## Screening crystals of space group R3m for a chosen maximum zone-centre phonon frequency without LO shift

The question is which of 10 crystals of space group R3m has a maximum zone-centre phonon frequency without LO shift of 735 cm⁻¹, within 10 cm⁻¹. The maximum zone-centre phonon frequency without LO shift is calculated for one candidate at a time with PBEsol in the unnamed plane-wave code.

The candidates and their bulk moduli, as obtained in earlier calculations, are as follows:

```
candidate    bulk modulus (GPa)
ScInCdO4                    147
K4CdAsP                      17
Zn3Hg2SeS4                   66
Al4GaAsP4                    83
Rb4CdAsP                     15
WGeC2                       204
Ga2In5N7                    145
Al2GaIn2Sb5                  48
Cs4CdAsP                     13
TiAlCN                      249
```

The choice of candidates is guided by earlier results for crystals of space group R3m, in which a higher bulk modulus has mostly gone together with a higher maximum zone-centre phonon frequency without LO shift.

First up is Al4GaAsP4, with a result of 466 cm⁻¹. The result is too low, so a crystal whose bulk modulus is higher comes next. That is WGeC2 (204 GPa), which gives 662 cm⁻¹. The last two results, joined by a straight line, suggest a bulk modulus of about 249 GPa. That makes TiAlCN the next choice, with 249 GPa, and it returns 735 cm⁻¹. Since this meets the target value 735 cm⁻¹, the search is finished.